## Finding the strain along [11-20] under uniaxial stress that gives SrZn2Sb2 (P-3m1) a chosen density

The aim is to find the strain along [11-20] under uniaxial stress for which SrZn2Sb2 (P-3m1) has a density of 5.51 g/cm³, with a tolerance of 0.01 g/cm³. Each run is a calculation with SevenNet-l3i5 in SevenNet 0.13.0. Results can be looked up for the settings -3, -1.5, 0, +1.5 and +3 %, but not for any intermediate setting.

At -3 %, the first run gives 5.54 g/cm³.

At this point the result is too high. It is known that stretching a crystal usually lowers its density. The search therefore continues with 0 %, and the value becomes 5.48 g/cm³.

A linear estimate from the last two runs puts the target near -1.5 %. We use the closest available setting, -1.5 %, and get 5.51 g/cm³.

That is close enough to the target of 5.51 g/cm³, and the search ends after three runs.